## A search among crystals that contain lanthanum for a target minimum direct gap

This section searches 13 crystals that contain lanthanum for one whose minimum direct gap equals 0.797 eV, allowing a deviation of 0.100 eV. Each candidate is calculated separately in SIESTA 5.4.2 with vdW-DF-cx.

Previous calculations have established the formation energy of each candidate. The table below presents these values.

| candidate | structure | formation energy (eV/atom) |
|---|---|---|
| LaYAl2Se6 | R32 | −1.3690 |
| LaYAl2O6 | R32 | −3.6645 |
| LaMgTlMoO6 | F-43m | −2.5944 |
| LiLaSO | P4/nmm | −2.6793 |
| LiLa4AgO8 | Cmmm | −2.8479 |
| La2AlInO6 | R-3 | −3.1861 |
| LaAlO3 | R-3c | −3.5565 |
| LaGaO3 | cubic perovskite | −2.8823 |
| LaGaO3 | Imma | −2.9307 |
| LaYAl2S6 | R32 | −1.8394 |
| LiLa4AuO8 | Cmmm | −2.8309 |
| K3LaCl6 | Fm-3m | −2.2947 |
| LaGaO3 | R-3c | −2.9303 |

Among crystals that contain lanthanum, a higher formation energy has generally been found to accompany a smaller minimum direct gap in earlier results. The selection of candidates is guided accordingly.

For LiLaSO, the first crystal considered, the minimum direct gap comes out as 3.164 eV.

Since the result exceeds the target, the next candidate is chosen with a higher formation energy. This is LaYAl2S6, with a formation energy of −1.8394 eV/atom, and its calculation yields 1.304 eV.

The straight line defined by the last two results reaches the target at a formation energy of approximately −1.6105 eV/atom. The next calculation is therefore made for LaYAl2Se6, whose formation energy of −1.3690 eV/atom is closest, and gives 0.731 eV.

This crystal is therefore the one that was sought, and the search ends after three runs.